The task: find the pressure that gives SeC (Pnma) a minimum direct gap of 2.93 eV, within 0.04 eV. We use mBJ in VASP 6.6.1. We use crystal structures that r2SCAN+D3(BJ) relaxed beforehand. The available runs use 0, 0.5, 1 and 1.5 GPa, and nothing lies in between.

We start at 0 GPa and obtain 3.23 eV. The search starts at the end of the available range, but the value there is too high. As a result, every remaining candidate lies on one side, and 0.5 GPa comes next. It yields 2.92 eV. This meets the target of 2.93 eV within the tolerance, after two runs in total. The runs suggest, by interpolation, that exactly 2.93 eV lies at about 0.484 GPa.